The question is at which biaxial strain in the (11-20) plane the density of Ge3TeSeS (P3m1) reaches 5.351 g/cm³, within 0.009 g/cm³. I answered it with PBE calculations in Quantum ESPRESSO. Runs are only possible at -2.25, -1.5, -0.75 and 0 %, so I'll stick to those.

I started at 0 % and got 5.226 g/cm³. So far the value is too low. We know that stretching a crystal usually lowers its density, so the next setting I tried was −0.75 %. It gave 5.285 g/cm³. The straight line through the last two results hits the target around −1.59 %. The closest setting is −1.5 %, and that gives 5.347 g/cm³. That falls inside the tolerance, and the search took three runs in total.